### Selecting from films with (11-20) faces a crystal of given surface energy

Which of 8 films with (11-20) faces attains a surface energy of 2.01 J/m², within a tolerance of 0.07 J/m²? Candidates are calculated in turn, at the PET-OMat-S level in UPET 0.3.1.

Earlier calculations give the mean nearest-neighbour distance of each candidate, as listed in the table below.

| candidate | crystal structure | film | mean nearest-neighbour distance (Å) |
|---|---|---|---|
| GaIn2As2P(11-20) | P3m1 | 4.2 Å | 2.48 |
| KMgAs(11-20) | P6_3mc | 8.9 Å | 2.82 |
| LiAlO2(11-20) | R-3m | 7.0 Å | 1.88 |
| MoB2(11-20) | R-3m | 9.1 Å | 1.91 |
| BaNiO3(11-20) | P6_3mc | 8.4 Å | 2.03 |
| YB2(11-20) | P6/mmm | 9.8 Å | 2.05 |
| CdPbTe2(11-20) | R-3m | 9.0 Å | 2.89 |
| Ti4AlCoN2(11-20) | P-6m2 | 7.3 Å | 2.15 |

Earlier results for films with (11-20) faces show that those with a larger mean nearest-neighbour distance mostly have a lower surface energy, and this guides the choice of candidate.

For MoB2(11-20), the first crystal calculated, the surface energy is 3.03 J/m².

The value lies above the target, and Ti4AlCoN2(11-20), whose mean nearest-neighbour distance of 2.15 Å is larger, is tried next. The result is 2.04 J/m².

The result agrees with the target of 2.01 J/m² to within the tolerance, so this crystal is the one required.